Tuning the mean nearest-neighbour distance of ZrSiTe (P4/nmm) through the strain along [110] under uniaxial stress

For ZrSiTe (P4/nmm), the strain along [110] under uniaxial stress is varied until the mean nearest-neighbour distance reaches 2.760 Å within 0.003 Å. Each run is a PBE+D3(BJ) calculation in VASP. At present, the runs are limited to -3, -2, -1 and 0 %.

First, at −3 %: 2.725 Å. So far the result is too low, and stretching a crystal usually moves its atoms apart. This points to −2 % as the next setting. It gives 2.739 Å. Moving the same way, only further, the next run is at −1 % and gives 2.753 Å. That step moved in the right direction without reaching the target. A run at 0 %, further on, gives 2.768 Å. No setting meets the tolerance. The target of 2.760 Å lies between the results for −1 % and 0 %, which are neighbouring settings, but neither is close enough. The closer one is −1 %, with 2.753 Å. A straight line between the two results reaches the target at about −0.5 %.